For MgHfTiO5 (Amm2), we search for the strain along [001] under uniaxial stress that gives a volume per atom of 12.45 Å³ within 0.01 Å³, calculating each setting with SevenNet-0 in SevenNet. Keep in mind that calculations are available only at -3.6, -2.4, -1.2 and 0 %, so the answer has to be one of these settings.

Starting at 0 %, we find 12.62 Å³.

So far the result is too high. Recall that stretching a crystal usually gives it more volume. Following that, we try −1.2 % next and obtain 12.56 Å³.

From the last two runs, a linear estimate gives roughly −3.4 %. The closest available choice is −3.6 %, where we find 12.44 Å³.

The result lies within the tolerance, and we are done.